# Searching crystals that contain oxygen for a given band gap

The question: which of 12 crystals that contain oxygen has a band gap of 4.29 eV, within 0.20 eV? We calculate the band gap with rVV10 in VASP 6.6.1, one candidate at a time. The structures used here had already been relaxed with PBEsol. We start from the known mean atomic mass of each candidate:

```
candidate  structure  mean atomic mass (u)
SiGeO4            P1                    27
CO2           P6_222                    15
HfWO5           Pmma                    63
AlInSn4O2      P-6m2                    81
ZnGeSn2O6         R3                    47
GeO2              P1                    35
Cs2O            R-3m                    94
Mg2SnO4       spinel                    33
Ba2HfO4       I4/mmm                    74
WO2           P2_1/c                    72
ScAgO2      P6_3/mmc                    46
Cu2SnO4       spinel                    44
```

Earlier results give a guide for crystals that contain oxygen: when the mean atomic mass is higher, the band gap is mostly smaller.

1. Starting with GeO2, we get 3.47 eV.
2. Too low, so we move to a lower mean atomic mass and try Mg2SnO4 (33 u), which gives 2.03 eV.
3. For Mg2SnO4, the value went the wrong way despite the rule of thumb. Clearly the mean atomic mass does not decide everything, and the search continues. Since the result is below the target, we pick CO2, with a lower mean atomic mass of 15 u. Result: 6.23 eV.
4. A straight line through the last two results puts the target at a mean atomic mass of about 23 u. Of those left, SiGeO4 comes nearest (27 u), and it gives 4.16 eV.

Close enough to 4.29 eV. This crystal is the one we were after.